This section determines the pressure that gives Pt (fcc) a Fermi velocity of 4.38 ×10⁵ m/s, within 0.01 ×10⁵ m/s, from PBEsol calculations in GPAW with local orbitals. A preceding relaxation with r2SCAN provides the crystal structures used here. The available settings are limited to 0, 3, 6 and 12 GPa.

Our starting point is 3 GPa, with a result of 4.31 ×10⁵ m/s. The value falls short of the target. To find the direction, we run a second calculation at 6 GPa, which gives 4.38 ×10⁵ m/s. The search therefore ends after two runs, since the result falls within the tolerance.